The search covers 9 point defects in crystals that contain scandium and looks for a substitution energy of 0.94 eV within 0.20 eV. Each candidate is calculated in turn with PET-OMat-S+D3(BJ) in UPET 0.3.1.

The table lists the change in volume per atom for each candidate, taken from earlier calculations.

```
candidate	crystal structure	defect	change in volume (%)
YSc2InN4	Pmmm	Ga-doped, cell of 32 atoms	-1.5
YScAl2N4	P2/m	Si-doped, cell of 32 atoms	-0.9
Sc2S3	Fddd	Se-doped, cell of 40 atoms	0.5
Sc2Si2O7	C2/m	Ga-doped, cell of 33 atoms	2.1
SrSc2O4	Cmcm	Bi-doped, cell of 42 atoms	2.6
YSc3InN5	I4mm	Ge-doped, cell of 50 atoms	3.1
ScZnInO4	R3m	Au-doped, cell of 28 atoms	2.0
LaY2Sc3O9	Cm	Ca-doped, cell of 30 atoms	0.6
Sc3AlN4	R-3m	Ge-doped, cell of 32 atoms	0.3
```

For point defects in crystals that contain scandium, the substitution energy is mostly higher where the change in volume per atom is larger, according to earlier results. The next candidate is chosen on this basis.

1. Run 1: Se-doped Sc2S3, giving 0.59 eV.
2. To raise the result, Au-doped ScZnInO4 is tried, with a larger change in volume per atom of 2.0 %. It gives 4.32 eV.
3. The last two results give a linear estimate of about 0.6 % for the change in volume per atom, so Ca-doped LaY2Sc3O9, at 0.6 %, is next. It gives 3.05 eV.

The search ended without a match. Based on the results so far and the search rule, the wanted crystal should have a change in volume per atom between 0.5 % and 0.6 %, but no untried candidate falls in that range. The closest result was that of Se-doped Sc2S3, at 0.59 eV.